The target is a heat capacity at 300 K of 21.92 J/(K·mol of atoms) for FeS2 (Pnnm), within 0.10 J/(K·mol of atoms). The setting to vary is the share of S replaced by Se. Each run uses PBEsol in VASP. The search is limited to the settings 0, 25, 50, 75 and 100 %.

We start at 50 %. The result is 21.67 J/(K·mol of atoms). Too low. A single run cannot show the direction. The next run is at 25 %. It yields 21.05 J/(K·mol of atoms). The step made things worse. We go the other way, to 100 %. This gives 22.75 J/(K·mol of atoms). Draw a straight line through the last two points. It meets the target near 63 %. At 75 %, the closest setting, we get 22.27 J/(K·mol of atoms). The target 21.92 J/(K·mol of atoms) lies between the results for 50 % and 75 %. No setting exists between these two. Neither result is within the tolerance. The best available is 50 %, giving 21.67 J/(K·mol of atoms). A line through both results meets the target at roughly 60 %.